I want to find the biaxial strain in the (001) plane at which Ba2CuHgO4 (P4/mmm) has an in-plane stress of 5.4 GPa, within 0.6 GPa. For this, I run LDA calculations in the unnamed plane-wave code. I can run the calculations only at the following settings: -3, -1.5, +1.5 and +3 %.

I begin with a run at −3 % and obtain −6.3 GPa.

So far the value is too low. It is known that more stretching needs more tensile stress. I therefore choose +1.5 % as the next setting and obtain 2.7 GPa.

Drawing a straight line through the last two runs puts the target at roughly +2.9 %. I take +3 %, the nearest available, and get 5.0 GPa.

This is within the tolerance, so I stop here.